Finding the thickness of a film with (11-20) faces that gives CoAg (WC type) a chosen mean nearest-neighbour distance

The question is which thickness of a film with (11-20) faces gives CoAg (WC type) a mean nearest-neighbour distance of 2.4834 Å, with a tolerance of 0.0006 Å. Runs with PET-OMat-S in UPET 0.3.1 settle it. The setting must come from the list 5.3, 6.7, 8 and 9.3 Å, as these are the only values at which a run is possible.

We start the search at 6.7 Å, which gives 2.4819 Å. The value falls short of the target, and one point alone gives no direction. We therefore run at 9.3 Å and find 2.4916 Å. Since the target falls between the values at 6.7 Å and 9.3 Å, the next run goes to 8 Å, which lies between them. We obtain 2.4834 Å. This lies within the tolerance, and the search ends after three runs.

The runs discussed so far are summarised in the following table, in chronological order.

```
thickness (Å)  mean nearest-neighbour distance (Å)
6.7                                         2.4819
9.3                                         2.4916
8                                           2.4834
```